Finding the shear strain between [100] and [010] at which PbF2 (P2_12_12_1) reaches a target minimum direct gap

At what shear strain between [100] and [010] is the minimum direct gap of PbF2 (P2_12_12_1) equal to 5.970 eV, within 0.006 eV? We answer with B3LYP runs in VASP. A separate method, PBEsol, was used to relax the structures first. The search is restricted to 0, +2.25, +4.5 and +6.75 %, since no other settings can be run.

Start at 0 %: the result is 6.048 eV. An end setting was used first and its value is too high. Only one side is left to search, and +2.25 % comes next, with 6.013 eV.

By a straight line through the last two runs, the target lies at about +5.0 %. Running +4.5 %, the closest available, yields 5.969 eV. This lies within the tolerance, so the search ends after three runs.